# Identifying a crystal with a target elastic constant C44 among crystals that contain scandium

We sought, among 12 crystals that contain scandium, a crystal with an elastic constant C44 of 97 GPa to within 4 GPa. Candidates were calculated one after another with PBE using the unnamed plane-wave code. The following table gives the volume per atom of the candidates, taken from earlier calculations.

| candidate | structure | volume per atom (Å³) |
|---|---|---|
| YScSn | I4/mmm | 26.7 |
| Sc3GaN4 | R-3m | 11.0 |
| ScAlBi2O6 | R3 | 13.4 |
| Sc3BN4 | I4/mmm | 10.6 |
| ScTl3C3 | P6_3/mmc | 17.6 |
| Sc2VN3 | P-3m1 | 10.4 |
| Sc3AlN4 | R-3m | 10.7 |
| ScAlIn2O6 | P-6m2 | 12.2 |
| ScInN2 | P4/nmm | 12.3 |
| Sc4InN5 | I4/mmm | 11.8 |
| Sc6Al2CN | Fm-3m | 17.7 |
| Sc3AlGaN5 | R3m | 10.5 |

Earlier results establish a tendency within crystals that contain scandium: those with a larger volume per atom mostly have a lower elastic constant C44. The candidates were chosen with this in mind.

The first candidate, Sc2VN3, gives an elastic constant C44 of 173 GPa.

With the value above the target, the search moved to Sc6Al2CN, a crystal with a larger volume per atom (17.7 Å³), which gives 83 GPa.

Fitting a straight line to the last two points, the target corresponds to a volume per atom near 16.6 Å³. ScTl3C3, at 17.6 Å³, is the nearest candidate left and yields 31 GPa.

The value for ScTl3C3 departs further from the target, against the expected trend, so the volume per atom evidently does not determine the outcome alone. To raise the result, we selected a crystal with a smaller volume per atom: Sc3AlGaN5, at 10.5 Å³. Its calculation yields 102 GPa.

A straight line through the two most recent results meets the target at a volume per atom near 11.0 Å³. The nearest remaining candidate, Sc3GaN4 with 11.0 Å³, gives 96 GPa.

The result lies within the tolerance, and this crystal is therefore the one sought.